In this example we wanted to know at which thickness of a hydrogen-capped film with (001) faces the ionisation energy of Ge (P4_32_12) reached 5.37 eV, within 0.01 eV. We answered this with r2SCAN calculations in GPAW. As a first step, done beforehand, the crystal structures had been relaxed with PBEsol. We restricted ourselves to 5.3, 7, 8.8 and 10.5 Å, because no calculations could be carried out at any other setting.

Our first run was at 5.3 Å. It gave 5.42 eV.

We had started at one end of the range, and the result there was already too high. Because no setting lay further out on that side, the search could only continue in the other direction. The next run used 8.8 Å and returned 5.32 eV.

Between 5.3 Å and 8.8 Å the value had crossed the target. A run at 7 Å, between the two, gave 5.38 eV.

The value lay within the tolerance, and the search was complete after three runs.